Biaxial strain in the (0001) plane as a control on the mean nearest-neighbour distance of MgZn4S5 (R3m)

The aim here is to find the biaxial strain in the (0001) plane at which MgZn4S5 (R3m) attains a mean nearest-neighbour distance of 2.316 Å, to within 0.001 Å. The mean nearest-neighbour distance is computed with LDA in VASP. Calculations are available only at the following settings: 0, +1, +2 and +3 %.

Starting at +1 %, the result is 2.311 Å.
The current value is too low, and the physics offers a clear guide here: stretching a crystal usually moves its atoms apart. Following this, the search turns to +3 %, where the value is 2.320 Å.
A straight line through the last two runs reaches the target at about +2.1 %. The nearest available setting is +2 %, which gives 2.316 Å.
The value falls within the tolerance, and the search stops here, having used three runs.